This part of the data set looks for a crystal among 12 films that contain gallium whose ionisation energy is 5.24 eV, to within 0.05 eV. Candidates are calculated one after the other with PBEsol in VASP. For each candidate, the band gap is already available from earlier calculations and is collected in the table that follows.

| candidate | crystal structure | film | band gap (eV) |
|---|---|---|---|
| Al3GaS6(010) | Cm | 5.4 Å | 1.73 |
| GaInSbN(11-20) | P3m1 | 7.7 Å | 0.19 |
| GaAgBrN(11-20) | R3m | 6.7 Å | 0.88 |
| GaSb(11-20) | wurtzite | 4.3 Å | 1.25 |
| AlGa3As3P(11-20) | R3m | 9.9 Å | 0.71 |
| Ga2InBiSb2(11-20) | P3m1 | 4.5 Å | 0.87 |
| Ga3Sb2As(100) | I-4m2 | 10.6 Å | 0.38 |
| GaInAsP(010) | Cm | 8.1 Å | 1.08 |
| Sc2GaN3(010) | Immm | 8.9 Å | 0.85 |
| Al4GaP5(100) | I-4 | 4.3 Å | 0.69 |
| ZnGaPS(11-20) | R3m | 3.8 Å | 2.45 |
| AlGaPN(010) | Cm | 5.2 Å | 1.24 |

The choice of candidates followed a trend seen in earlier results for films that contain gallium, where a larger band gap mostly comes with a higher ionisation energy.

Calculating Ga3Sb2As(100) first yields an ionisation energy of 4.53 eV. The value falls short, so GaInAsP(010) is calculated next, as its band gap of 1.08 eV is larger. This gives 5.12 eV. From a straight line through the previous two points, the target should correspond to a band gap of about 1.22 eV. The candidate nearest to this is AlGaPN(010), with 1.24 eV, which gives 5.23 eV. With this the search ended, since this crystal meets the target of 5.24 eV, after three runs in total.